Among 12 crystals of space group C2/c, we seek one with a formation energy of −2.3942 eV/atom, allowing a deviation of 0.1000 eV/atom. Each candidate is calculated separately with r2SCAN, using the unnamed code.

Earlier calculations supply the mean nearest-neighbour distance of the candidates, and the table below gathers these values.

| candidate | mean nearest-neighbour distance (Å) |
|---|---|
| Mn5C2 | 1.9539 |
| AuSbTe | 2.7154 |
| ScAlGaN3 | 2.0667 |
| Ga2Co3GeSn | 2.4251 |
| AuSbS3 | 2.4314 |
| V2O5 | 1.6889 |
| YBiO4 | 2.0899 |
| Ag2Au | 2.9006 |
| Sc2GeO5 | 1.8661 |
| ScTaO4 | 1.9377 |
| NaMgAlS3 | 2.3360 |
| MgH2SO5 | 1.3733 |

The choice of candidates followed a trend seen in earlier results for crystals of space group C2/c, where a larger mean nearest-neighbour distance mostly comes with a higher formation energy.

For AuSbS3, the first crystal tried, the result is −0.0545 eV/atom. The result is too high. A crystal with a smaller mean nearest-neighbour distance is chosen next, namely V2O5, with 1.6889 Å, and the calculation gives −2.4293 eV/atom. This crystal is therefore the one the search was looking for, found after two runs.